The task is to find, among 14 crystals of space group Pm, a crystal whose Young's modulus is 128.90 GPa to within 2.00 GPa. I run GFN1-xTB calculations in tblite 0.8.0 for one candidate after another. The table shows the mean nearest-neighbour distance of the candidates, taken from earlier calculations.

```
candidate     mean nearest-neighbour distance (Å)
In3AsP2                                     2.587
ReW3Se6S2                                   2.491
Al4GaInB2P8                                 2.247
ZrSi4GeN8                                   1.775
AlGa5As3P3                                  2.430
Ge6SnPb                                     2.528
Si5Ge2Sn                                    2.436
Si7Sn                                       2.424
Al5GaAs2P4                                  2.390
Ga8As3P5                                    2.449
AlGa7Sb2As6                                 2.493
Ga5InSbAs2P3                                2.454
Al4As3P                                     2.390
Al2Ga2SbP3                                  2.420
```

I choose the next candidate using a trend from earlier results: in crystals of space group Pm, a larger mean nearest-neighbour distance mostly comes with a lower Young's modulus.

For Al4GaInB2P8, the first crystal I calculate, the result is 101.25 GPa.

Since the value is too low, I choose a crystal with a smaller mean nearest-neighbour distance, namely ZrSi4GeN8 at 1.775 Å. Its result is 129.54 GPa.

That matches the target of 128.90 GPa, and I stop after two runs.